We sought the pressure at which the volume per atom of Pb5Te2SeS2 (I4mm) reaches 28.78 Å³ to within 0.07 Å³, using PBEsol calculations in VASP 6.6.1. Runs are available at 0, 0.5, 1, 1.5 and 2 GPa and at no other settings.

The first run was performed at 0 GPa and gave 29.79 Å³. The next setting, 1 GPa, was selected on physical grounds: the value so far was too high, and pressure lowers the volume per atom. This run gave 29.07 Å³. A linear estimate based on the last two runs places the target near 1.40 GPa. We therefore calculated at 1.5 GPa, the closest available setting, and obtained 28.76 Å³. With this value inside the tolerance, the search was concluded.